Searching aluminium vacancies for a wanted defect formation energy

We have 14 aluminium vacancies. We want one with a defect formation energy of 2.78 eV, give or take 0.40 eV. Each candidate is calculated in turn, using r2SCAN in the unnamed plane-wave code.

The table below lists the outward shift of the neighbours for each candidate. These values come from earlier calculations.

| candidate | crystal structure | defect | mean outward shift of neighbours (Å) |
|---|---|---|---|
| Al2In3As5 | R3m | Al vacancy (site 2 of 2), cell of 39 atoms | -0.552 |
| AlGaIn2Sb4 | Cm | Al vacancy, cell of 31 atoms | -0.261 |
| Al2GaIn2P5 | R3m | Al vacancy (site 2 of 2), cell of 29 atoms | 0.056 |
| Al3InO6 | R3 | Al vacancy (site 1 of 3), cell of 39 atoms | 0.220 |
| Al4GaInN6 | Cm | Al vacancy (site 1 of 4), cell of 23 atoms | 0.173 |
| MgAl2H8 | – | Al vacancy, sheet, cell of 43 atoms | -0.488 |
| AlW2N | P6_3/mmc | Al vacancy, cell of 31 atoms | 0.000 |
| Al10WMo | P312 | Al vacancy (site 4 of 5), cell of 35 atoms | -0.033 |
| TiTaAl2 | C2/m | Al vacancy (next to 4 Al, 5 Ta and 3 Ti), cell of 35 atoms | -0.015 |
| Ti4Al2WC3 | R3m | Al vacancy (next to 6 Al and 6 Ti), cell of 39 atoms | 0.002 |
| TaAlCu | Amm2 | Al vacancy (next to 2 Al, 4 Cu and 6 Ta), cell of 35 atoms | -0.040 |
| Sc4AlN5 | R-3m | Al vacancy, cell of 39 atoms | 0.118 |
| MgAl2Cu | Cmcm | Al vacancy, cell of 31 atoms | -0.028 |
| LaYAl2O6 | R32 | Al vacancy, cell of 39 atoms | 0.141 |

We can use a trend seen in aluminium vacancies. Those with a larger outward shift of the neighbours mostly have a higher defect formation energy.

We begin with the Al vacancy in Al4GaInN6. Its calculated defect formation energy is 9.55 eV.

Too high, so the next pick has a smaller outward shift of the neighbours. That is the Al vacancy in AlGaIn2Sb4, at -0.261 Å, and it comes out at 2.76 eV.

We have found the crystal we were looking for. The search is over.